At which strain along [001] under uniaxial stress does the volume per atom of CaS (rock salt) reach 23.36 Å³, within 0.02 Å³? We answer this with calculations using PBE in VASP 6.6.1. For this question, the runs are limited to -1, 0, +1 and +2 %. Other settings cannot be computed here.

The calculation at +2 % comes first and gives 23.67 Å³. The value so far is too high. Since stretching a crystal usually gives it more volume, the next run uses +1 %, and it gives 23.51 Å³. A straight line through the last two runs reaches the target at about +0.1 %. The nearest setting available is 0 %, and it gives 23.35 Å³. This is close enough to 23.36 Å³: 0 % gives 23.35 Å³. In total, we made three runs.